**Target density for Ca3H2I4 (I4/mmm): a search over the pressure**

To find the pressure for which the density of Ca3H2I4 (I4/mmm) is 3.85 g/cm³ (within 0.04 g/cm³), I ran a series of rVV10 calculations in Quantum ESPRESSO 7.5. Only 0, 1.5, 3 and 6 GPa can be used as settings.

A first run at 0 GPa results in 3.06 g/cm³. The value so far is too low. Since pressure raises the density, I moved to 3 GPa, which gave 3.52 g/cm³. A straight line through the last two runs reaches the target at about 5.2 GPa. The nearest available setting is 6 GPa, which gives 3.85 g/cm³. The value is within the tolerance, so the search was complete after three runs.